This workflow searches for the strain along [001] under uniaxial stress that brings the mean nearest-neighbour distance of Co2Ni3Cu2 (Cm) to 2.4784 Å (tolerance 0.0007 Å). Each run is an EAM calculation in LAMMPS 22 Jul 2025. Only the settings -1.6, -0.8, 0, +0.8 and +1.6 % are available for runs in this workflow.

A first calculation at -0.8 % returns 2.4821 Å. Because stretching a crystal usually moves its atoms apart and the current value is too high, the workflow selects -1.6 % as the next setting. It returns 2.4781 Å. This meets the target of 2.4784 Å within the tolerance, which concludes the search. Interpolated between runs, the exact value of 2.4784 Å corresponds to about -1.540 %.